Finding the strain along [0001] under uniaxial stress that gives GaBP2 (P3m1) a chosen transverse strain

The question here is at which strain along [0001] under uniaxial stress the transverse strain of GaBP2 (P3m1) reaches −0.246 %, within 0.030 %. I answered it with PBE calculations in Quantum ESPRESSO. Runs are possible only at the following settings: -2, -1, +1 and +2 %.

The first run, at +1 %, gives −0.133 %. So far the result is too high. Since a crystal that is stretched in one direction usually shrinks across it, the next setting should be +2 %. The run with +2 % gives −0.255 %. This is within the tolerance. The search is complete.